Using the chgnet package with CHGNet 0.3.0, we locate the shear strain between [001] and [100] at which SiO2 (rutile) reaches a mean nearest-neighbour distance of 1.7666 Å to within 0.0010 Å. The available settings are limited to 0, +1.2, +2.4 and +3.6 %.

We start at 0 % and obtain 1.7794 Å.

Since the first run starts from the edge of the range and gives too high a value, the search can only move one way. The run with +2.4 % follows and gives 1.7667 Å.

This satisfies the tolerance, and the search concludes.